The aim is to find, among 13 crystals that contain phosphorus, one with a Young's modulus of 66.9 GPa, within 2.0 GPa. Candidates are calculated one after another with PET-OMAD-S in UPET 0.3.1. The volume per atom of each candidate is known from earlier calculations:

```
candidate      structure  volume per atom (Å³)
CdSnAsP              R3m                  26.8
Sc4Sb2AsP           P2/m                  21.5
Ga3InBiSb2P           Cm                  28.3
AlGa2In3As3P3         Cm                  24.1
InB3P4             P-43m                  14.6
Al4Ga3As2P5          R3m                  21.0
Ga3InP4            P-4m2                  21.4
NaSrP              P-62m                  24.7
Al3BAs2P2           P3m1                  19.4
In8AsP7               Cm                  25.9
Al3AsP2            I-4m2                  21.2
In4AsPN2           P-42m                  20.6
In4B2AsP5             Cm                  20.3
```

Among crystals that contain phosphorus, a larger volume per atom mostly goes with a lower Young's modulus, according to earlier results. The search uses this as a guide. For a start, Ga3InBiSb2P is taken. Its Young's modulus is 59.4 GPa. Since the value is too low, CdSnAsP is chosen next for its smaller volume per atom, 26.8 Å³. It gives 41.2 GPa. For CdSnAsP the value went the wrong way, contrary to the rule of thumb. The volume per atom alone does not decide the outcome, and the search continues. Since the value is too low, AlGa2In3As3P3 is chosen next for its smaller volume per atom, 24.1 Å³. It gives 79.0 GPa. The last two results, on a straight line, point to a volume per atom of about 25.0 Å³. Among those left, NaSrP is closest with 24.7 Å³. Its result is 68.2 GPa. This is the crystal the search was aiming for.